## Locating a given ionisation energy among films that contain oxygen

This record addresses the following question: which of 11 films that contain oxygen has an ionisation energy of 2.2 eV, within 0.1 eV? The ionisation energy is calculated for one candidate at a time with PBEsol in GPAW. Earlier calculations give the following values of mean nearest-neighbour distance for the candidates.

```
candidate      crystal structure                    film  mean nearest-neighbour distance (Å)
ZrGeO4(010)                 Cmmm                  13.4 Å                                 1.93
HfTiSeO3(001)                  –  7 Å, Se at the surface                                 2.04
In2O3(0001)                 R-3c                   4.8 Å                                 2.03
GeSnO4(100)                 Cmmm                  12.9 Å                                 1.91
HfGeO4(001)                 P2/c                   4.9 Å                                 1.91
TiSiO4(010)                 Cmmm                   9.5 Å                                 1.83
MgO(001)               rock salt                   8.4 Å                                 2.10
Ge2N2O(110)               Cmc2_1                   9.8 Å                                 1.79
La2O3(10-11)               P-3m1                  11.8 Å                                 2.28
SiO2(0001)                P3_121                   9.1 Å                                 1.60
ZnO(110)               rock salt                   6.0 Å                                 2.00
```

For films that contain oxygen, earlier results indicate that mean nearest-neighbour distance and ionisation energy mostly move in opposite directions. Candidates with a larger mean nearest-neighbour distance are therefore expected to have a lower ionisation energy.

HfGeO4(001) is taken first. Its ionisation energy comes out as 5.8 eV. To bring the result down, a crystal with a larger mean nearest-neighbour distance is chosen, namely La2O3(10-11) at 2.28 Å, and it yields 2.2 eV. The search therefore ends with this crystal, having required two runs in total.